Searching crystals that contain indium for a target shear modulus

Task: among 11 crystals that contain indium, find one with a shear modulus of 38.7 GPa, within 4.0 GPa. I compute one candidate at a time, using PBEsol in VASP 6.6.1.

Earlier calculations give the mean nearest-neighbour distance of each candidate:

```
candidate   structure  mean nearest-neighbour distance (Å)
Al2InN3        I4/mmm                                 2.02
InI              Cmcm                                 3.21
YAl2InN4         P2/m                                 2.14
In3BAs2P2        Pmm2                                 2.31
Y2Sc2InN5        C2/m                                 2.28
YScAlInN4        P2/m                                 2.20
YScIn2N4          R3m                                 2.31
Al2InAsP2        Imm2                                 2.42
InSe        rock salt                                 2.90
Na2In2Se3S         Cm                                 2.76
In2CdSnP4       I-42m                                 2.53
```

Previous results for crystals that contain indium link mean nearest-neighbour distance and shear modulus. Those with a larger mean nearest-neighbour distance mostly have a lower shear modulus, and I choose on that basis.

The first calculation, for In2CdSnP4, gives 31.2 GPa. Below target. The next choice is Al2InAsP2, with a smaller mean nearest-neighbour distance of 2.42 Å, giving 37.9 GPa. So this is the one, and I stop here.